BaSrTi2O6 (Fm-3m): setting the transverse strain by strain along [001] under uniaxial stress

Sought here is the strain along [001] under uniaxial stress that gives BaSrTi2O6 (Fm-3m) a transverse strain of 0.42 % within 0.04 %. The values come from PET-OMat-S in UPET 0.3.1. Sampling is restricted to -1.6, -0.8, +0.8 and +1.6 %, with nothing in between.

At +1.6 %, the first run gives −0.40 %. Next is +0.8 %, chosen because a crystal that is stretched in one direction usually shrinks across it and the value so far is too low. It gives −0.20 %. By a linear estimate, the target lies at about −1.68 %. Running at the nearest setting, −1.6 %, yields 0.42 %. This falls within the tolerance, so the search for 0.42 % ends with three runs.